Of 15 crystals of space group Pmmm, we looked for one with a longitudinal speed of sound of 4.93 km/s to within 0.20 km/s, calculating the longitudinal speed of sound with PBEsol in VASP for one candidate at a time. Below is the mean atomic mass of each candidate, which was known before the search.

```
candidate    mean atomic mass (u)
Co3Ni2Ru                     65.9
Sc3InN4                      38.2
FeNiPt2                     126.2
Mg3CdTe2Se2                  74.8
Co2AgIr                     104.5
ScHfB4                       44.4
Sc3AlN4                      27.2
HfGeSn2O8                    51.4
YSc2AlN4                     32.7
SrCaAsCl                     59.5
YScInN3                      48.5
HfTiB4                       44.9
KNaTaNbO6                    43.2
Sc2AlInN4                    36.0
Sc3GaN4                      32.6
```

Among crystals of space group Pmmm, earlier results had shown that the longitudinal speed of sound was mostly lower where the mean atomic mass was higher. We used this to pick candidates.

1. For the first candidate, ScHfB4, the longitudinal speed of sound came out as 8.50 km/s.
2. This was too high, so the next candidate had a higher mean atomic mass: Co2AgIr, at 104.5 u. It gave 4.83 km/s.

With this result the crystal was identified, and the search was complete.